The aim was to find which of 13 crystals of two elements has a density of 4.80 g/cm³, within 0.50 g/cm³. Candidates were calculated one after another using PBE in VASP. The table below gives the known mean atomic mass for each candidate.

```
candidate           mean atomic mass (u)
RbAl3 (I4/mmm)                      41.6
GaSe2 (fluorite)                    75.9
Sr2C (R-3m)                         62.4
As3Se (Cu3Au type)                  75.9
SbC2 (I4/mmm)                       48.6
LiBi3 (P4/mmm)                     158.5
Hf2H5 (I4/mmm)                      51.7
W2I (Immm)                         164.9
NiOs (P4/mmm)                      124.5
Ag3O4 (Pm-3m)                       55.4
BiSe (CsCl type)                   144.0
MnCl (CsCl type)                    45.2
Be2Tl (I4/mmm)                      74.1
```

For crystals of two elements, earlier results indicate that the density is mostly higher where the mean atomic mass is higher. The choice of candidates follows this trend. For the first candidate, Ag3O4, the density came out as 7.18 g/cm³. The last result exceeded the target. We therefore moved to a lower mean atomic mass and calculated RbAl3 (41.6 u), obtaining 2.85 g/cm³. A linear estimate from the last two results places the target near a mean atomic mass of 47.8 u. The closest remaining candidate is SbC2 (48.6 u), which gave 4.51 g/cm³. It is therefore the crystal that was looked for. The search required three runs.